For Fe2Co3Ni6Pt (Pm), we want the biaxial strain in the (010) plane that gives a strain normal to the plane of -1.285 % within 0.300 %. Calculations with EAM in LAMMPS 22 Jul 2025 settle this. Only the settings -2, -1, +1 and +2 % are available for runs.

The first run, at +2 %, gives -2.948 %.

Because a crystal that is stretched in a plane usually gets thinner across it, a value that is too low calls for +1 % next. This run gives -1.435 %.

That is within the tolerance, which ends the search after two runs.